The aim is the pressure giving Al2Cu (I4/mcm) a density of 4.649 g/cm³, within 0.010 g/cm³, found by MACE-MPA-0 calculations in MACE. Values exist only at 0, 2.5, 5 and 7.5 GPa, with no intermediate settings.

A first calculation at 0 GPa yields 4.359 g/cm³.
The value so far is too low. Since pressure raises the density, the next run uses 2.5 GPa, which gives 4.464 g/cm³.
A straight line through the last two runs reaches the target at about 6.9 GPa, and the nearest available setting, 7.5 GPa, gives 4.656 g/cm³.
As this lies within the tolerance, no further runs are needed. The search took three runs.